Which of 16 point defects in crystals that contain molybdenum has a change in volume per atom of 5.99 %, within 0.20 %? The search answers this by calculating one candidate at a time with PBE+D3(BJ) in GPAW. Previous calculations provide the distance to the site's neighbours of all candidates. The table below lists them.

| candidate | crystal structure | defect | mean distance to neighbours (Å) |
|---|---|---|---|
| WMoTeSe3 | P3m1 | Bi-doped, cell of 36 atoms | 2.88 |
| VMoSe2S2 | P3m1 | As-doped, cell of 24 atoms | 2.53 |
| Mo4Se5S3 | Pm | 20% As | 2.54 |
| ReMo3S8 | Pmm2 | 12.5% Cl | 2.53 |
| WMo3S8 | P-6m2 | 16.7% Re | 2.39 |
| TaMoSe3S | P3m1 | 16.7% As, +1% biaxial strain in the (0001) plane | 2.72 |
| VMoTe2S2 | P-6m2 | 25% As | 2.55 |
| Mo2TeSe2S | P3m1 | 25% Sb | 2.95 |
| WMoSe2S2 | P3m1 | In-doped, cell of 24 atoms | 2.61 |
| Nb2WMoS8 | P3m1 | 12.5% Ta | 2.45 |
| MoTeSe | P-6m2 | P-doped, cell of 24 atoms | 2.43 |
| TaMoSe4 | P-6m2 | Nb-doped, cell of 24 atoms | 2.58 |
| NbMoSe4 | P-6m2 | Ta-doped, cell of 24 atoms | 2.57 |
| Mo2TeSe3 | Pmn2_1 | Sb-doped, cell of 24 atoms | 2.83 |
| W3MoTe4Se4 | Pmm2 | 12.5% Bi | 2.87 |
| TaMoSeS3 | P3m1 | 8.33% As | 2.53 |

The choice of candidates is guided by earlier results. For point defects in crystals that contain molybdenum, those with a larger distance to the site's neighbours mostly have a larger change in volume per atom.

TaMoSe3S with 16.7% As is calculated first. It gives 0.44 %. This result is too low. A crystal with a larger distance to the site's neighbours is therefore next. This is Mo2TeSe2S with 25% Sb, with a distance to the site's neighbours of 2.95 Å. It gives 6.12 %. This value is close enough to the target. No further crystal is checked.